This section searches 11 crystals that contain silicon for a crystal with a band gap of 4.82 eV, to within 0.20 eV. Each candidate in turn is calculated in VASP 6.6.1 with BEEF-vdW. Geometries were taken from an earlier relaxation with HSE06.

The table below lists the mean atomic mass of each candidate, which is already known.

| candidate | mean atomic mass (u) |
|---|---|
| Ag2HgSiTe3O (Cm) | 105 |
| SiO2 (P6_3/mmc) | 20 |
| TiSi3O8 (P3m1) | 22 |
| Ag2HgSiTe2SeO (Cm) | 99 |
| Sr3SiO (Pnma) | 61 |
| Ti3SiO8 (P3m1) | 25 |
| Ag2HgSiSe3O (Cm) | 87 |
| TiSiO4 (P6_3mc) | 23 |
| SiN2 (Pa-3) | 19 |
| Zn2Cu4SiGeS8 (C2) | 46 |
| SiGe3C4 (Cm) | 37 |

In the search that follows, one guide is the trend seen earlier for crystals that contain silicon: where the mean atomic mass is higher, the band gap is mostly smaller.

1. We begin with Sr3SiO, which gives 0.38 eV.
2. Since the value falls short of the target, the search moves to SiN2, whose mean atomic mass of 19 u is lower. Its result is 5.49 eV.
3. The linear estimate from the last two results is a mean atomic mass of about 25 u. Closest to this among those left is Ti3SiO8 at 25 u, giving 3.42 eV.
4. The result lies below the target. The next candidate therefore has a lower mean atomic mass, namely SiO2 at 20 u, and gives 4.94 eV.

Thus SiO2 is the crystal sought, with a value of 4.94 eV, found after four runs.